Question: at which share of Li replaced by Na does the density of LiF (rock salt) come to 2.739 g/cm³, within 0.004 g/cm³? I answer it with PBEsol calculations in ABINIT 10.8.3. Runs are possible at 0, 12.5, 62.5, 75 and 100 % only.

Starting point 0 %. Result: 2.688 g/cm³.
I started at one end of the available settings and the value was too low. Every remaining setting lies on one side. With 12.5 % the value is 2.693 g/cm³.
The last step went the right way, only not far enough. At 62.5 % the result is 2.729 g/cm³.
A linear estimate gives about 76 %. I take 75 %, the nearest setting, and get 2.740 g/cm³.
That is within the tolerance, so I stop here.

The runs described above, in the order they were made:

| share replaced (%) | density (g/cm³) |
|---|---|
| 0 | 2.688 |
| 12.5 | 2.693 |
| 62.5 | 2.729 |
| 75 | 2.740 |